At which pressure does the lattice parameter c of NbIrRu2O8 (Imm2) come to 6.0845 Å, within 0.0030 Å? We answer this with MACE-MPA-0 calculations in MACE. We can run the calculation at 0, 2.5, 5 and 10 GPa, and at no other setting.

At 0 GPa, the first run yields 6.1483 Å. The value so far is too high. We know that pressure usually shortens the lattice parameters. The next setting is therefore 2.5 GPa. It gives 6.1308 Å. Draw a straight line through the last two points. It meets the target near 9.1 GPa. At 10 GPa, the closest setting, we get 6.0858 Å. The result is close enough to 6.0845 Å. No further run is needed.